The search concerns Sb2Te2S (R3m): which biaxial strain in the (0001) plane gives a minimum direct gap of 0.44 eV, within 0.01 eV? It is carried out with PBE+D3(BJ) in VASP 6.6.1. Only the settings 0, +0.75, +1.5 and +2.25 % can be used for runs.

The first run is made at +0.75 %. Result: 0.39 eV. The result falls short of the target. To learn the direction, a second run is made at 0 %. It gives 0.44 eV. At 0 %, 0.44 eV is obtained, which meets the target of 0.44 eV. This took two runs in all.